# Matching the mean nearest-neighbour distance to a target across crystals that contain tin

Task: among 10 crystals that contain tin, find one with a mean nearest-neighbour distance of 2.71 Å ± 0.04 Å. Each candidate is calculated separately with HISS+SOC in the unnamed code.

Already available for every candidate is its mean atomic mass:

| candidate | structure | mean atomic mass (u) |
|---|---|---|
| SnS2 | Pbcn | 60.9 |
| GeSn2Te4 | C2/m | 117.2 |
| GeSn3O8 | Cmmm | 46.4 |
| SiSn3O8 | Cmmm | 42.7 |
| HfSn3O8 | Cmmm | 55.2 |
| Co2Sn3Pb | Fmm2 | 113.5 |
| GeSn2Te2Se2 | C2/m | 103.3 |
| AuSn | NiAs type | 157.8 |
| SnSeS | P4/mbm | 76.6 |
| GeSn2Se4 | C2/m | 89.4 |

The mean atomic mass serves as a guide here, since earlier results for crystals that contain tin show that a higher mean atomic mass mostly comes with a larger mean nearest-neighbour distance.

We start with GeSn2Te4 and obtain 2.95 Å.

Since that is too high, GeSn2Se4, with a lower mean atomic mass of 89.4 u, is next. Result: 2.74 Å.

This crystal matches the target value 2.71 Å, so the search stops after two runs.